This search asks which thickness of a film with (001) faces gives CoNi2Si6 (Immm) a density of states near the Fermi level of 0.159 states/eV per atom, to within 0.001 states/eV per atom. Each step is a PBEsol calculation in Quantum ESPRESSO 7.5. Each candidate setting must come from this list: 5.7, 11.3, 17 and 22.6 Å.

At 11.3 Å, the calculation returns 0.210 states/eV per atom. That is too high, and one run does not show which way to go, so we try 17 Å. It gives 0.163 states/eV per atom. The last step went the right way but not far enough, so we move on to 22.6 Å. It gives 0.160 states/eV per atom. This one is within the tolerance, and the search finishes.

Here are all the runs, in the order they were made.

```
thickness (Å)  DOS within 0.2 eV of the Fermi level (states/eV per atom)
11.3                                                               0.210
17                                                                 0.163
22.6                                                               0.160
```